To answer at which biaxial strain in the (010) plane the minimum direct gap of BN (Fmm2) reaches 4.45 eV within 0.02 eV, runs with LDA (VWN) in FLEUR are carried out. Before these calculations, all structures were relaxed with rev-vdW-DF2. Within this work, runs are possible at -2.4, -1.2, 0, +1.2 and +2.4 % and at no other settings.

Starting at 0 %, the calculation gives 4.36 eV.

One run does not reveal in which direction a higher value lies, so a second run is made at +2.4 %. The result is 4.19 eV.

From a straight line through the last two points, about -1.3 % should reach the target. Running at the nearest setting, -1.2 %, gives 4.45 eV.

With this value inside the tolerance, the search is complete after three runs.